The question in this section is which of 9 crystals that contain nickel has a formation energy of -0.435 eV/atom, to within 0.020 eV/atom. The formation energy was calculated one candidate at a time with OFR2 in VASP 6.6.1. The volume per atom of each candidate is already known from earlier calculations and is listed in the table below.

| candidate | volume per atom (Å³) |
|---|---|
| Ni3Ru (Cu3Au type) | 11.17 |
| NiPtSiGe (Pmn2_1) | 14.19 |
| NiRu5 (P-6m2) | 13.01 |
| V3Ni (Pm-3n) | 12.33 |
| Fe2Ni2Ir5Si (P4/mmm) | 12.41 |
| VCrNi8 (P4/m) | 10.54 |
| CoNiPdSi6 (P3m1) | 13.64 |
| BaZn2Ni (R3m) | 21.82 |
| CoNiPtSi6 (P3m1) | 13.72 |

Previous results indicate that, for crystals that contain nickel, those with a larger volume per atom tend to have a lower formation energy. I used this to select the candidates.

The calculation for CoNiPdSi6, the first candidate, gives -0.347 eV/atom. As this is too high, a crystal with a larger volume per atom was needed, and NiPtSiGe, at 14.19 Å³, gives -0.476 eV/atom. As this is too low, a crystal with a smaller volume per atom was needed, and CoNiPtSi6, at 13.72 Å³, gives -0.423 eV/atom. Since this is within the tolerance, the search ended here with the crystal that was being looked for, having needed three runs.